Using GPAW 26.7.0 with PBE, runs for TaVMoSi6 (P2) at different values of biaxial strain in the (001) plane are made until the volume per atom comes within 0.05 Å³ of 14.32 Å³. Runs can be done at -2.4, -1.2, 0, +1.2 and +2.4 % only.

At 0 %, the first calculation returns 13.77 Å³.

Current result is too low, and stretching a crystal usually gives it more volume. That points to +1.2 %, which comes out at 14.03 Å³.

A straight line through the last two runs reaches the target near +2.5 %. The nearest available setting is +2.4 %, which gives 14.29 Å³.

This meets the tolerance. Search finished.

Below is the full list of runs, kept in the order in which they were done.

```
strain (%)  volume per atom (Å³)
0                          13.77
1.2                        14.03
2.4                        14.29
```